This memo sets out a search for the share of Se replaced by S giving W3TeSe5 (single layer) a band gap of 1.63 eV within 0.01 eV, using r2SCAN calculations in VASP. The settings that can be calculated are 0, 40, 60, 80 and 100 %. Values in between cannot be run.

The initial run was made at 60 % and gave 1.71 eV. That is too high. To establish the direction, a second run at 80 % was made, giving 1.74 eV.

A straight line through the last two runs reaches the target at about 7 %. The nearest available setting is 0 %, which gives 1.55 eV. On a linear estimate the target lies at roughly 34 %, so the next run was at 40 %. It gives 1.63 eV. The value falls within tolerance, which concludes the search after four runs.

All calculations referred to above are set out below in the order performed.

| share replaced (%) | band gap (eV) |
|---|---|
| 60 | 1.71 |
| 80 | 1.74 |
| 0 | 1.55 |
| 40 | 1.63 |